The task here is to find the share of Se replaced by S at which the density of ThSe3 (P2_1/m) comes to 6.13 g/cm³, within 0.06 g/cm³. We answer it by calculation with rVV10 in VASP. We are restricted to the settings 0, 33.3, 50, 83.3 and 100 %, since these are the only ones for which calculations can be run.

A first calculation at 0 % yields 6.51 g/cm³.

A value that is too high at the very edge of the range leaves only one side to search. Of the settings on that side, 50 % comes next. It gives 5.87 g/cm³.

A linear estimate from the last two runs places the target near 30 %. We take the nearest available setting, 33.3 %, and obtain 6.10 g/cm³.

This is close enough to the target, and no further run is needed.

The table below lists every run described above, in the order in which it was made.

```
share replaced (%)  density (g/cm³)
0                              6.51
50                             5.87
33.3                           6.10
```